Which crystal has an ionisation energy of 7.916 eV, within 0.060 eV? There are 12 films that contain tantalum to choose from. We calculate the ionisation energy for one at a time, with HSE06@PBE in GPAW. The atomic positions and cells had already been relaxed with PBE. Earlier calculations give the band gap of each candidate. They are listed below.

```
candidate,crystal structure,film,band gap (eV)
TaNO(010),P2_1/c,7.6 Å,1.8
TaBiO4(110),I4_1/amd,10.6 Å,4.4
Na2TaNbO6(11-20),R-3,11.1 Å,4.6
Ta2O5(110),Cmmm,7.4 Å,4.6
YTaO4(010),P2/c,5.5 Å,6.6
LiTaO3(11-20),R-3,10.5 Å,5.9
Li2TaSbO6(11-20),R-3,5.2 Å,4.2
TaSi2BiO8(100),I-4m2,3.4 Å,3.4
MgTa2O6(001),P4_2/mnm,4.6 Å,3.6
LuTaO4(010),C2/c,5.4 Å,5.7
Li2TaNbO6(11-20),R-3,7.8 Å,4.6
TaGaO4(010),Pmc2_1,15.0 Å,4.7
```

Among films that contain tantalum, a larger band gap mostly goes with a higher ionisation energy. This is known from earlier results, and it guides our choice.

The first candidate is Li2TaNbO6(11-20). Its ionisation energy comes out as 8.107 eV. Too high. We move to a smaller band gap and choose TaBiO4(110) (4.4 eV). This gives 8.395 eV. The value for TaBiO4(110) went away from the target. The band gap is clearly not the only factor. The search continues. We are too high. A crystal with a smaller band gap should help. Li2TaSbO6(11-20) has 4.2 eV and gives 7.908 eV. This crystal meets the target of 7.916 eV. We stop after three runs.